At which strain along [001] under uniaxial stress does the maximum zone-centre phonon frequency without LO shift of Si3Ge3N8 (C2) reach 904 cm⁻¹, within 1 cm⁻¹? I answer this with PBEsol calculations in the unnamed code. Runs are available at 0, +0.8, +1.6 and +2.4 % and at no other setting.

At 0 %, the first result is 911 cm⁻¹. Too high on the first run, at a setting that cannot be pushed further: so the remaining candidates all lie on one side. The next run uses +0.8 % and gives 907 cm⁻¹. Drawing a straight line through the last two results, I expect the target near +1.40 %. I run the closest available setting, +1.6 %, and get 904 cm⁻¹. This is within the tolerance of the target, so I stop here after three runs.